**Search among crystals that contain zirconium for a specified value of the density**

Which of 10 crystals that contain zirconium has a density of 6.4 g/cm³, to within 0.1 g/cm³, is determined by calculating one candidate after another with SevenNet-l3i5 in SevenNet. The following table gives the known mean atomic mass of each candidate.

| candidate | structure | mean atomic mass (u) |
|---|---|---|
| Sr3Zr2HfO9 | P4/mmm | 51.19 |
| Zr2HfTiO8 | P1 | 44.73 |
| Zr4CN | Cmmm | 65.15 |
| Ce2ZrCoO6 | Fm-3m | 52.64 |
| Zr2TiSiO8 | Cmmm | 32.20 |
| Ba2ZrPbO6 | I4/m | 66.91 |
| ZrHfCoNi3Si4 | P2 | 61.71 |
| Zr2HfTiS4O4 | C2 | 50.09 |
| ZrHfN2 | P-6m2 | 74.43 |
| Zr2GeO6 | C222 | 39.01 |

In earlier results for crystals that contain zirconium, the mean atomic mass and the density mostly increase together. This relation, limited to crystals that contain zirconium, served as a guide in the search.

1. The search is started with Zr2TiSiO8, which gives 4.7 g/cm³.
2. Since the value is too low, the search moves to a higher mean atomic mass. For Zr2HfTiO8, with 44.73 u, 6.4 g/cm³ is obtained.

This crystal is thus the one sought, and no further candidates were calculated. In total, two runs were made.